Here's the question. At what strain along [1-100] under uniaxial stress does the transverse strain of Co3Si (P6_3/mmc) reach -0.449 %, within 0.100 %? We answer it with GFN1-xTB calculations in tblite 0.8.0. Runs are possible at -3, -1.5, +1.5 and +3 %. That's the full list.

Start with +3 %. It comes out at -0.928 %. So far the value is too low. We know that a crystal that is stretched in one direction usually shrinks across it. So the next setting is -1.5 %. It gives 0.530 %. A linear estimate from the last two runs says about +1.5 %. Closest available is +1.5 %. It gives -0.478 %. That is within the tolerance. We stop here.

Here is the full list of runs, in the order they were done.

| strain (%) | transverse strain (%) |
|---|---|
| 3 | -0.928 |
| -1.5 | 0.530 |
| 1.5 | -0.478 |